## Finding the biaxial strain in the (001) plane that gives SiO2 (C2) a chosen mean nearest-neighbour distance

Below, the biaxial strain in the (001) plane is varied for SiO2 (C2) until its mean nearest-neighbour distance lies within 0.001 Å of 1.631 Å. The calculations were done in VASP 6.6.1 with PBE. Results can be looked up for the settings -1, 0, +1 and +2 %, but not for any intermediate setting.

The search begins with a run at 0 %. The result is 1.627 Å. At this point the result is too low. It is known that stretching a crystal usually moves its atoms apart. The search therefore continues with +1 %, and the value becomes 1.630 Å. This is within the tolerance, so the search stops here.